My goal was a density of 12.101 g/cm³ for PdPb2 (I4/mcm), within 0.010 g/cm³, by adjusting the strain along [001] under uniaxial stress. I did the calculations in VASP at the r2SCAN level. Any run I do has to be at one of -3, -1.5, 0, +1.5 and +3 %, as no other settings are possible.

The first calculation was at 0 %. It came out at 12.165 g/cm³. The value so far was too high. Since stretching a crystal usually lowers its density, I knew which side to go to, and the next run at +1.5 % gave 12.099 g/cm³. Close enough to the target, so I stopped here. Exactly 12.101 g/cm³ should be reached near +1.45 %, interpolating between the results.